Target Fermi velocity of NiSi2 (fluorite): scan over pressure

The aim was to find the pressure at which the Fermi velocity of NiSi2 (fluorite) reached 6.34 ×10⁵ m/s, within 0.02 ×10⁵ m/s. This was answered with PBE calculations in CP2K. No runs were possible between or beyond the listed settings, which were 0, 4, 8, 12 and 16 GPa.

The run at 0 GPa came first and gave 6.91 ×10⁵ m/s.

After the first run at an extreme setting gave a value that was too high, the search was limited to settings on one side. The result for 8 GPa was 6.56 ×10⁵ m/s.

A linear estimate from the last two runs put the target at about 13.0 GPa. The run was made at 12 GPa, the nearest available, and gave 6.41 ×10⁵ m/s.

The direction was right but the step too short. The next run, at 16 GPa, gave 6.30 ×10⁵ m/s.

The search ended without a match. The settings 12 GPa and 16 GPa are neighbours, and their results bracketed 6.34 ×10⁵ m/s, yet both fell outside the tolerance. The nearest was 16 GPa, at 6.30 ×10⁵ m/s. Linear interpolation between them placed the target at about 14.5 GPa.

Each run described above appears below, in the order in which it was made.

```
pressure (GPa),mean Fermi velocity (×10⁵ m/s)
0,6.91
8,6.56
12,6.41
16,6.30
```